The question addressed was at what biaxial strain in the (001) plane the volume per atom of TiMoN (I-4m2) would be 11.98 Å³, with a tolerance of 0.02 Å³. It was answered by a series of PBE calculations in VASP. Only the settings -1.6, -0.8, 0, +0.8 and +1.6 % were accessible to the calculations.

The initial setting was 0 %, for which 12.06 Å³ was obtained. The current value was too high, and because stretching a crystal usually gives it more volume, the search turned to the side this implied. At -1.6 % the result was 11.91 Å³.

A linear estimate from the last two runs placed the target near -0.85 %. The run was made at the closest available setting, -0.8 %, and gave 11.98 Å³. The value was within the tolerance, so the search concluded after three runs.